## Screening crystals of two elements for a target density

Out of 9 crystals of two elements, I wanted one whose density came to 8.90 g/cm³ within 0.09 g/cm³. I ran MACE-MPA-0 calculations in MACE, one candidate after another. The table below gives the known mean atomic mass of each candidate.

\begin{tabular}{lr}
\hline
candidate & mean atomic mass (u) \\
\hline
Nb3Mo (Fm-3m) & 93.7 \\
VMn (CsCl type) & 52.9 \\
LuZr (P-6m2) & 133.1 \\
Fe2Co5 (C2/m) & 58.1 \\
ErSi2 (P6/mmm) & 74.5 \\
TiZn2 (cubic Laves) & 59.5 \\
TiBe (CsCl type) & 28.4 \\
NiCu (CsCl type) & 61.1 \\
Ta2Sn (P6\_3/mmc) & 160.2 \\
\hline
\end{tabular}

For crystals of two elements, a higher mean atomic mass had mostly gone with a higher density in earlier results. I chose candidates with that in mind. I started with Fe2Co5, which gave 8.50 g/cm³. Since the value was too low, I went for NiCu, with a higher mean atomic mass of 61.1 u. It came out at 8.85 g/cm³. The result was within the tolerance, so the search among the crystals ended here after two runs.